**Step by step: choosing the strain along [100] under uniaxial stress for a wanted volume per atom in Ba4TaGaO8 (C2/m)**

We searched for the strain along [100] under uniaxial stress at which Ba4TaGaO8 (C2/m) had a volume per atom of 16.447 Å³, allowing a deviation of 0.010 Å³. All runs used MACE-MPA-0 in MACE. We restricted ourselves to 0, +1.2, +2.4 and +3.6 %, because no calculations could be carried out at any other setting.

The first run, at +3.6 %, gave 16.555 Å³. We were too high at this stage. Since stretching a crystal usually gives it more volume, we moved to +1.2 %, on the side that should correct this. That run gave 16.412 Å³. The target lay between the results at +1.2 % and +3.6 %, so we tried +2.4 %, which lies between them. It gave 16.480 Å³. The results for +1.2 % and +2.4 % lay on either side of the target of 16.447 Å³, but each was outside the tolerance. Because +1.2 % and +2.4 % were adjacent settings, the search stopped here. The nearest result came from +2.4 %, at 16.480 Å³. Interpolating linearly, we found that the target would be met at about +1.8 %.

The following table summarizes each run described above, from the first to the last.

| strain (%) | volume per atom (Å³) |
|---|---|
| 3.6 | 16.555 |
| 1.2 | 16.412 |
| 2.4 | 16.480 |